### A crystal with a target elastic constant C11 among crystals of space group I-43d

I searched 8 crystals of space group I-43d for an elastic constant C11 of 82.1 GPa, with a tolerance of 7.0 GPa, calculating one candidate at a time with PET-OMat-S in UPET.

For each candidate, the formation energy is known from earlier calculations and is shown below.

| candidate | formation energy (eV/atom) |
|---|---|
| Sn3N4 | 0.2757 |
| Hf3P4 | -0.9978 |
| Sr4Sn3 | -0.5126 |
| Sr4Pb3 | -0.4319 |
| Sr4As3 | -1.0843 |
| Si3Sb4 | 0.3220 |
| Hf3As4 | -0.7647 |
| Si3N4 | -1.0660 |

Among crystals of space group I-43d, a higher formation energy has mostly gone with a lower elastic constant C11 in earlier results. I relied on that when picking candidates.

1. I began with Si3N4. Its elastic constant C11 comes out at 392.4 GPa.
2. Since the value is too high, the next choice is Si3Sb4, whose formation energy is higher at 0.3220 eV/atom. The result is 47.7 GPa.
3. A linear estimate from the last two results gives a formation energy of roughly 0.1835 eV/atom, so I went with Sn3N4 (0.2757 eV/atom), the closest left, and got 114.3 GPa.

I'm wrapping this up after three runs without finding a suitable crystal. The results and the search rule both put the formation energy I need between 0.2757 eV/atom and 0.3220 eV/atom, with 82.1 GPa as the goal. Of the remaining candidates, none lies in that interval. The best I have is Sn3N4, which came out at 114.3 GPa.